Selecting from crystals of three elements by maximum zone-centre phonon frequency without LO shift

For 10 crystals of three elements, PBE+D3(BJ) calculations in Quantum ESPRESSO 7.5 determine the maximum zone-centre phonon frequency without LO shift one crystal at a time until one matches 207.1 cm⁻¹ within 30.0 cm⁻¹. Each candidate already has a mean nearest-neighbour distance from earlier calculations. The table collects these values.

```
candidate  structure  mean nearest-neighbour distance (Å)
B2PN              Cm                                1.610
AlIO            Pmmn                                2.159
Al2PN            R3m                                2.025
MgSn3O4         Amm2                                2.111
LuIO          P4/nmm                                2.546
Sb2TeSe2         R3m                                2.909
MgB2H8         P-3m1                                1.274
InAgCl4         C2/m                                2.562
MgB2Cl8        P-3m1                                1.909
Cd2AsBr         P3m1                                2.648
```

Among crystals of three elements, a larger mean nearest-neighbour distance mostly goes with a lower maximum zone-centre phonon frequency without LO shift, according to earlier results. The search uses this to pick candidates.

MgSn3O4 comes first and gives a maximum zone-centre phonon frequency without LO shift of 563.1 cm⁻¹. Too high, so we choose InAgCl4, whose mean nearest-neighbour distance is larger at 2.562 Å. Its result is 280.4 cm⁻¹. From a straight line through the last two points, the target lies at a mean nearest-neighbour distance near 2.679 Å. The nearest remaining crystal, Cd2AsBr at 2.648 Å, returns 196.2 cm⁻¹. This crystal reaches the target of 207.1 cm⁻¹ within the tolerance, and the search stops.